The aim is to find the thickness of a film with (110) faces at which GaP (zinc blende) has an ionisation energy of 5.745 eV to within 0.006 eV, using HSE06@PBE in GPAW 26.7.0. The crystal structures had been relaxed beforehand with PBE. Calculations can only be run at the following settings: 3.9, 7.8, 11.7 and 15.6 Å.

The first run, at 11.7 Å, gives 5.764 eV. The value lies above the target, so a second point at 7.8 Å was calculated to fix the direction. It gives 5.821 eV. That step went the wrong way, so we tried 15.6 Å, on the other side, which gives 5.748 eV. Close enough to 5.745 eV, so the search is complete.